Finding the strain along [001] under uniaxial stress that gives CsAu (CsCl type) the wanted mean nearest-neighbour distance

The goal is a mean nearest-neighbour distance of 3.6111 Å, within 0.0006 Å, for CsAu (CsCl type). The setting to adjust is the strain along [001] under uniaxial stress, and each run uses PBEsol in GPAW 26.7.0. Runs can only be set up at the following settings: -3.6, -2.4, -1.2 and 0 %.

Starting at 0 %, the result is 3.6153 Å.

So far the result is too high, and it is known that stretching a crystal usually moves its atoms apart. The search therefore continues with −1.2 % and obtains 3.6108 Å.

That is close enough to 3.6111 Å to lie within the tolerance, so the search stops after two runs.

For exactly 3.6111 Å, interpolation between the runs gives a setting of about −1.12 %.